The question addressed by these LDA calculations in VASP is at which pressure the change in volume per atom of C (R-3m) equals -8.8 %, within a tolerance of 0.3 %. Only the settings 1, 2, 3 and 4 GPa were available for the runs.

Starting from 3 GPa, the first result is -7.1 %.

The result exceeds the target, and one run is not enough to tell which way to go. At 2 GPa, the second run yields -5.4 %.

A linear estimate from the last two results places the target near 4.0 GPa, so the next run is at 4 GPa, the closest available setting. It yields -8.6 %.

That value is close enough to the target of -8.8 %, and no further runs are needed.